**The mean nearest-neighbour distance of AlP (wurtzite) as a function of share of P replaced by As**

The aim is to find the share of P replaced by As that brings the mean nearest-neighbour distance of AlP (wurtzite) to 2.4474 Å, to within 0.0040 Å. Calculations use r2SCAN+D3(BJ)-ATM in the unnamed plane-wave code. Only the settings 0, 33.3, 66.7, 83.3 and 100 % are available for runs.

First, at 33.3 %: 2.3776 Å. Since the result falls short and a single run cannot show the direction, we probe 66.7 %. The result is 2.3929 Å. The direction was right, so we push on to 83.3 %, which gives 2.4153 Å. Still short of the target, though in the right direction, we continue to 100 % and get 2.4476 Å. That is close enough to the target of 2.4474 Å, and the search stops here. An interpolation between runs gives about 99.9 % for exactly 2.4474 Å.